# Screening crystals that contain carbon by Debye temperature

We look for a crystal with a Debye temperature of 269 K, within 9 K. There are 12 crystals that contain carbon to choose from. Each candidate is calculated on its own, with SevenNet-0 in SevenNet 0.13.0.

Here is the volume per atom for each candidate, taken from earlier calculations.

| candidate | structure | volume per atom (Å³) |
|---|---|---|
| TiSiC2 | Cm | 11.70 |
| HfTaC2 | P-3m1 | 12.31 |
| ZrSiC2 | Cm | 13.29 |
| TaW2C3 | P-6m2 | 10.98 |
| Hf2Ti2NbC2N3 | Imm2 | 11.04 |
| Hf3Mo3C2N4 | P-3m1 | 11.40 |
| Cd2Fe6CN | P4/mmm | 11.65 |
| ZrHfC2O8 | I-4m2 | 9.71 |
| HfSi2C3 | P3m1 | 12.15 |
| Hf8C3N3 | Cm | 13.89 |
| HfTaSiC | R3m | 14.82 |
| Zr2TlC | P6_3/mmc | 18.95 |

We use a trend from earlier results. In crystals that contain carbon, a larger volume per atom usually comes with a lower Debye temperature.

1. The first candidate is TaW2C3. The calculation gives 431 K.
2. The result is too high, so we go to a larger volume per atom. The next candidate is HfTaSiC (volume per atom 14.82 Å³). We get 338 K.
3. Too high. We move to a larger volume per atom and choose Zr2TlC, whose volume per atom is 18.95 Å³. The result is 265 K.

So this crystal is the one we wanted. We stop.